The task is to find which of 10 crystals that contain calcium has a shear modulus of 8.5 GPa, within 2.0 GPa. Single-candidate runs with PBE in GPAW 26.7.0 are used. Earlier calculations give the following values of the volume per atom for the candidates.

```
candidate          volume per atom (Å³)
Ca2WSeO8 (I-4)                     13.2
CaMg2Bi2 (P-3m1)                   30.7
CaMoGeO6 (P312)                    12.8
Ca6SiCO2 (Fm-3m)                   20.0
BaSrCa4F12 (C2/m)                  15.5
CaS (rock salt)                    23.4
CaTl (CsCl type)                   29.6
Ca6SbAsN2 (Fm-3m)                  22.5
CaMgAsI (Pmm2)                     37.3
CaRh2O4 (spinel)                   12.9
```

For crystals that contain calcium, earlier results indicate that the shear modulus is mostly lower when the volume per atom is larger. This is used to select candidates.

1. First, CaS is calculated, giving 39.2 GPa.
2. The value is above the target. The next candidate, CaMgAsI, has a larger volume per atom (37.3 Å³) and gives 4.7 GPa.
3. The result is too low. CaMg2Bi2, with a smaller volume per atom of 30.7 Å³, follows and gives 22.4 GPa.

Search ended without a match. From the results obtained and the search rule, the wanted crystal should have a volume per atom between 30.7 Å³ and 37.3 Å³. No untried candidate falls in this interval. Closest result: CaMgAsI, with 4.7 GPa.